**Finding a crystal with a given elastic constant C13 among crystals of three elements**

The search runs over 14 crystals of three elements. The target elastic constant C13 is 32.9 GPa, within 5.0 GPa. One candidate at a time gets a PET-OMAD-S calculation in UPET 0.3.1. The table below lists the mean nearest-neighbour distance for each candidate. These values come from earlier calculations.

```
candidate  structure  mean nearest-neighbour distance (Å)
Zr3PC            R3c                                 2.34
Zn6As3P         R-3m                                 2.46
Y2InN3        I4/mmm                                 2.35
TiNb2N3        P-6m2                                 2.18
CoPdO2          R-3m                                 1.91
InAuO2      P6_3/mmc                                 2.07
BeGeBi2         P3m1                                 2.59
CuBSe2          P3m1                                 2.11
TiNbN2           R3m                                 1.98
CsInS2         I-42d                                 2.71
MgHgTe2        I-42d                                 2.80
GaAl3N4        P-4m2                                 1.90
KLiO          I4/mmm                                 2.09
ZrTiO4      I4_1/amd                                 1.85
```

Earlier results give us a hint for crystals of three elements. Those with a larger mean nearest-neighbour distance mostly have a lower elastic constant C13. We let this guide the choice.

We start with TiNbN2. The result is 180.0 GPa. Too high. We move to MgHgTe2, whose mean nearest-neighbour distance is larger at 2.80 Å. That gives 34.0 GPa. That is close enough to the target. This crystal is the one, and it took two runs to find.